The task is to find, among 11 crystals of space group Pm that contain antimony, one with a shear modulus of 28.28 GPa (within 1.00 GPa). Candidates are calculated one by one using PET-OMat-S+D3(BJ) in UPET.

Here is the mean nearest-neighbour distance of each candidate, from earlier calculations.

| candidate | mean nearest-neighbour distance (Å) |
|---|---|
| Ga4SbAsP2 | 2.4070 |
| InSb3Te4Se2 | 2.9191 |
| Sb3As5Se12 | 2.5388 |
| Al2InBSb4 | 2.5048 |
| Al4SbAsP2 | 2.4116 |
| Ga2In2Sb2AsP | 2.5149 |
| Sb4S4I3Br | 2.6987 |
| Sb4Te3Se3 | 2.7750 |
| AlIn3SbAsP2 | 2.5311 |
| InSb3Te3Se3 | 2.8668 |
| Al3Ga2InSb6 | 2.6718 |

In earlier results for crystals of space group Pm that contain antimony, the shear modulus was mostly lower where the mean nearest-neighbour distance was larger. This helps decide which candidate to try.

The search opens with Sb4S4I3Br, whose shear modulus is 12.26 GPa. The last result sits below the target. Next comes Ga4SbAsP2, with its smaller mean nearest-neighbour distance of 2.4070 Å, and it gives 38.51 GPa. Drawing a straight line through the last two results, the target should lie near a mean nearest-neighbour distance of 2.5207 Å. The closest remaining candidate is Ga2In2Sb2AsP (2.5149 Å), which gave 25.16 GPa. The linear estimate is a mean nearest-neighbour distance of about 2.4897 Å. Al2InBSb4, whose mean nearest-neighbour distance is 2.5048 Å, comes nearest and gives 28.11 GPa. That fits the target of 28.28 GPa. The crystal is found after four runs.